**Which biaxial strain in the (110) plane gives Li2GaPt (F-43m) the in-plane stress we want?**

The task is to find the biaxial strain in the (110) plane at which Li2GaPt (F-43m) has an in-plane stress of 2.13 GPa, within 0.50 GPa. I use PBEsol in GPAW for the calculations. Keep in mind that the calculations cover just -3, -1.5, +1.5 and +3 %. Values in between were not computed.

I start at −1.5 % and get −2.97 GPa. The value so far is too low. Since more stretching needs more tensile stress, I know which side to search on, and I try +3 % next. It gives 4.35 GPa. Drawing a straight line through the last two results, I expect the target near +1.6 %. I run the closest available setting, +1.5 %, and get 2.36 GPa. Close enough: the search finishes here, after three runs in total.

The table below lists all the runs I have just described, in the order in which I made them.

\begin{tabular}{lr}
\hline
strain (\%) & in-plane stress (GPa) \\
\hline
-1.5 & -2.97 \\
3 & 4.35 \\
1.5 & 2.36 \\
\hline
\end{tabular}